Finding the share of Sc replaced by Pb that gives ScSe (rock salt) a target maximum zone-centre vibration frequency

For ScSe (rock salt), the maximum zone-centre vibration frequency should come to 187 cm⁻¹, within 8 cm⁻¹. Calculations with PBEsol in Quantum ESPRESSO 7.5 determine the share of Sc replaced by Pb needed. Calculations are available only at the following settings: 0, 25, 75 and 100 %.

A first calculation at 0 % yields 248 cm⁻¹. Starting at an extreme setting gave a value above the target. The remaining candidates therefore all lie on one side, and 25 % is tried next. The result is 190 cm⁻¹. Here the result meets the tolerance, and the search ends.